Tuning the lattice parameter a of AgW3 (P2/m) through the pressure

To find the pressure at which AgW3 (P2/m) has a lattice parameter a of 2.682 Å, within 0.001 Å, a series of MACE-MPA-0 calculations was run in MACE. Only the settings 0, 2.5, 5 and 7.5 GPa were available for the runs.

Starting from 0 GPa, the first result is 2.690 Å. At this point the result is too high. It is known that pressure usually shortens the lattice parameters. This points the search toward 5 GPa, where the value is 2.675 Å. According to a straight line through the previous two runs, the target lies at about 2.7 GPa. At 2.5 GPa, the setting closest to this, the calculation gives 2.682 Å. That value is close enough to the target of 2.682 Å, and no further runs are needed.